The task is to find, among 15 crystals that contain lanthanum, a crystal whose longitudinal speed of sound is 6.996 km/s within 0.100 km/s. Calculations with PET-MAD-S 1.6 in UPET 0.3.1 treat one candidate after another. Known from earlier work, the mean nearest-neighbour distance of each candidate is shown below.

```
candidate,mean nearest-neighbour distance (Å)
LaZnHg2 (Heusler),3.124
SrLaAuSi3 (Amm2),2.675
LaSb (rock salt),3.274
Li2LaYCu4P4 (P-3m1),2.489
LaSc2S4Cl (P4/mmm),2.558
LaN (rock salt),2.617
LaAl3C3 (P6_3/mmc),2.135
LaS (rock salt),2.947
LaPt2 (cubic Laves),2.929
La3InC (Pm-3m),2.819
LaPd2Sn (P4/mmm),3.045
La2SeNF (C2/m),2.537
La2TaNbS8 (C2),2.447
La2Ga4Pd3Ir (P4mm),2.665
LaCd2Ru2B (P4/mmm),2.464
```

Earlier results for crystals that contain lanthanum show that those with a larger mean nearest-neighbour distance mostly have a lower longitudinal speed of sound. This guides the choice among the candidates.

1. The calculation for LaPt2, the first candidate, gives 3.514 km/s.
2. This is too low, so a crystal with a smaller mean nearest-neighbour distance is next: LaAl3C3, with 2.135 Å. It gives 8.037 km/s.
3. Based on a straight line through the last two values, the target lies at a mean nearest-neighbour distance of approximately 2.318 Å. The closest candidate not yet calculated is La2TaNbS8, at 2.447 Å, and its result is 4.726 km/s.

No crystal meeting the condition was found in three runs. Taken together with the guiding rule, the results narrow the wanted mean nearest-neighbour distance to the interval between 2.135 Å and 2.447 Å. The untried candidates all lie outside it, so the search ends. The closest value obtained was 8.037 km/s, for LaAl3C3.